We seek the strain along [0001] under uniaxial stress at which Co6WMo (P-6m2) attains a uniaxial stress of −2.73 GPa to within 0.50 GPa, determining it through EAM calculations in LAMMPS. In practice this question can only be addressed at -2, -1, +1 and +2 %, since these are the only settings at which runs are possible.

The opening run is made at −2 % and returns −5.73 GPa.
The result so far was too low, and since more stretching needs more tensile stress, the next run used −1 %, which gave −2.80 GPa.
This lies within the tolerance, and the search ended there.